To find at which biaxial strain in the (0001) plane the birefringence of CaMgC2O6 (R-3) comes to -0.1794, within 0.0020, we ran calculations with PBEsol in VASP 6.6.1. Calculations can be run only at the following settings: -3.6, -2.4, -1.2 and 0 %.

Starting at 0 %, the calculation gives -0.1903. The starting setting sat at the edge of what is available, and the value it produced is too low. That leaves only settings on one side. Running −1.2 % next gives -0.1831. The value approached the target without reaching it, so the next run moves on to −3.6 %. It gives -0.1673. The target lies between the results at −3.6 % and −1.2 %, so the next run is at −2.4 %, between them. It gives -0.1755. Between −2.4 % and −1.2 %, two adjacent settings, the result passes through -0.1794, yet neither setting lands within the tolerance. The closest result is -0.1831, from −1.2 %. A linear estimate places -0.1794 at roughly −1.8 %.